Which biaxial strain in the (001) plane gives HgPt5P (P4/mmm) a density of states near the Fermi level of 0.58 states/eV per atom? A deviation of up to 0.01 states/eV per atom is accepted. The density of states near the Fermi level is calculated with optB88-vdW in SIESTA 5.4.2. PBE was used for the relaxation that preceded these calculations. Runs are possible only at 0, +1.2, +2.4 and +3.6 %.

A first calculation at +3.6 % gives 0.63 states/eV per atom.

The result is too high, and the first run sat at the edge of the range. So only one direction is left. Running +2.4 % gives 0.58 states/eV per atom. This meets the target, 0.58 states/eV per atom, within the tolerance. The search took two runs.